Among 14 crystals that contain nitrogen, we look for a maximum atomic spin moment of 2.18 μB, allowing 0.08 μB. Candidates are calculated one after another with AM05 in VASP. Structural relaxation was done separately, with PBEsol.

We start from the density of states near the Fermi level of the candidates, as found in earlier calculations.

```
candidate,structure,DOS within 0.2 eV of the Fermi level (states/eV per atom)
Mn2Co2N,P4/mmm,1.28
VWCN,I-4m2,0.66
VW3N4,P3m1,0.74
TaCrN2,Cm,0.65
Cd2Co3Ni3N2,Pmmm,0.88
ZrTi3CrN5,I4mm,0.37
Ti3CrMoN5,I4mm,0.44
ZrNbVN3,Imm2,0.56
Co2BrN,P3m1,1.07
HfNbCrN3,P3m1,0.37
CrMo2N,P6_3/mmc,1.07
CrWCN,I-4m2,0.66
HfTi3CrN5,I4mm,0.37
Nb2CrCN2,Immm,0.49
```

Among crystals that contain nitrogen, a higher density of states near the Fermi level has mostly gone with a smaller maximum atomic spin moment in earlier results. We use this to pick candidates. Cd2Co3Ni3N2 comes first, and its maximum atomic spin moment is 0.92 μB. The value is too low, and Ti3CrMoN5, having a lower density of states near the Fermi level of 0.44 states/eV per atom, is therefore examined. It gives 2.21 μB. With this result the crystal meets the target of 2.18 μB, and we stop after two runs.